What share of Al replaced by In gives Al3GaO6 (Pm) the formation energy we are after

The aim here is to find the share of Al replaced by In at which Al3GaO6 (Pm) has a formation energy of −2.696 eV/atom, give or take 0.050 eV/atom, using calculations with PBEsol in Quantum ESPRESSO. The choice is limited, as the calculations can be carried out only at 0, 33.3, 66.7 and 100 %.

Starting at 66.7 %, we obtain −1.939 eV/atom.
This is above the target, but one run alone cannot say in which direction to move. A second run at 33.3 % gives −2.384 eV/atom.
If the last two results are joined by a straight line, the target lies at about 10 %. The nearest setting available, 0 %, gives −2.677 eV/atom.
That lies within the tolerance, and no further runs are needed.